### Tuning the band gap of ScTlS2 (P6_3/mmc) through the shear strain between [0001] and [1-100]

To find the shear strain between [0001] and [1-100] at which ScTlS2 (P6_3/mmc) attains a band gap of 0.74 eV, within 0.01 eV, we performed a series of LDA calculations with FLEUR MaX-R8.1. The crystal structures used in these calculations had been relaxed beforehand with r2SCAN. Since runs are possible only at 0, +1.8, +3.6 and +5.4 %, the answer is restricted to these values.

The search started from 0 %, which gives a value of 0.80 eV. With the first run at the edge of the range giving too high a value, the search could continue in one direction only, and the run at +1.8 % then gave 0.78 eV. From a linear estimate through the previous two runs, the target should lie at about +5.4 %. The closest setting that can be used is +5.4 %, and it gives 0.67 eV. The straight line defined by the last two results crosses the target at approximately +3.1 %, so the next run was made at +3.6 %, the nearest available setting. It yields 0.73 eV. This is close enough to the target of 0.74 eV to fall within the tolerance, which ended the search.